Calculations with UPET at the PET-OMAD-S level were used to find the share of Mo replaced by V for which the volume per atom of Mo (bcc) lies within 0.10 Å³ of 14.05 Å³. I could run the calculations only at the following settings: 0, 25, 50, 75 and 100 %.

The starting point was 75 %, where the value came out as 13.47 Å³. The result lay below the target, and with only one run the direction was unclear. A run at 100 % gave 12.94 Å³. The last two runs, joined by a straight line, point to about 48 %. I therefore calculated at 50 % and obtained 14.00 Å³. This is within the tolerance, so the search ended there after three runs.